Finding the biaxial strain in the (110) plane that gives CrWO4 (P-42_1m) the volume per atom we want

The question here is simple: which biaxial strain in the (110) plane gives CrWO4 (P-42_1m) a volume per atom of 9.878 Å³, to within 0.040 Å³? We answer it step by step with PBEsol calculations in Quantum ESPRESSO. Each calculation has to use one of the settings listed here: -1.5, 0, +1.5 and +3 %.

The first run, at +1.5 %, gives 10.391 Å³. With the value currently too high, we can use the fact that stretching a crystal usually gives it more volume. This points us to 0 %, which gives 10.139 Å³. Fitting a straight line to the last two runs puts the target at about -1.6 %. Running at the nearest available setting, -1.5 %, we obtain 9.886 Å³. This is near enough to 9.878 Å³, so we stop after three runs.